At which share of Ru replaced by Al does the mean nearest-neighbour distance of ScRu (CsCl type) come to 2.8865 Å, within 0.0070 Å? Calculations with PET-OMat-S in UPET 0.3.1 are used to answer this. Calculations are available only at the following settings: 0, 25, 50, 75 and 100 %.

A first calculation at 50 % gives 2.8525 Å. This is too low, and one run does not show which way to move, so a second run is made at 25 %. It gives 2.8127 Å.

A linear estimate based on the last two runs gives about 71 %. Taking the nearest available setting, 75 %, the result is 2.8834 Å. This is within the tolerance, and the search ends after three runs.